Using PET-OMat-S in UPET, we calculate the transverse speed of sound of 13 crystals of space group Cm in sequence until one reaches 3.39 km/s within 0.10 km/s. Earlier calculations give the volume per atom of each candidate:

| candidate | volume per atom (Å³) |
|---|---|
| W2PN3 | 11.21 |
| YSc3AlInN6 | 11.94 |
| Ta5WC2N4 | 11.62 |
| Al5Cu4Au | 14.76 |
| TaAl6Cu2Mo2 | 14.98 |
| W2P3N | 14.69 |
| Zn2CdHg3Te3S3 | 29.25 |
| Zr7HfC5N3 | 12.64 |
| ScAl2Ga2InN6 | 12.51 |
| NbVAs4 | 17.45 |
| Ta2MnFeO8 | 13.21 |
| Pb4Se3S5 | 28.28 |
| Ta2CrW3C6 | 10.52 |

Among crystals of space group Cm, previous calculations indicate that those with a larger volume per atom tend to have a lower transverse speed of sound. The search uses this trend.

Starting with Ta5WC2N4, we obtain a transverse speed of sound of 3.54 km/s.

To lower the result, the search moves to a larger volume per atom with Zr7HfC5N3 (12.64 Å³), which gives 4.64 km/s.

Zr7HfC5N3 departs from the rule of thumb, as its result lies further from the target. Factors beyond volume per atom play a role. Since the value lies above the target, we choose NbVAs4, a crystal with a larger volume per atom (17.45 Å³). It returns 3.39 km/s.

With the target of 3.39 km/s met, this crystal is the one sought, found after three runs.